Which biaxial strain in the (100) plane brings the volume per atom of BaSr2Ru3O9 (P4/mmm) to 12.090 Å³ within 0.010 Å³? Runs with PBEsol in Quantum ESPRESSO 7.5 answer this. The available settings are -1.6, -0.8, 0 and +0.8 %. No other settings can be run.

At 0 %, the first run gives 12.180 Å³. So far the result is too high. We know that stretching a crystal usually gives it more volume. This points to -1.6 %, which gives 12.085 Å³.

That is close enough to 12.090 Å³. The search stops after two runs. An interpolation between runs puts exactly 12.090 Å³ at about -1.516 %.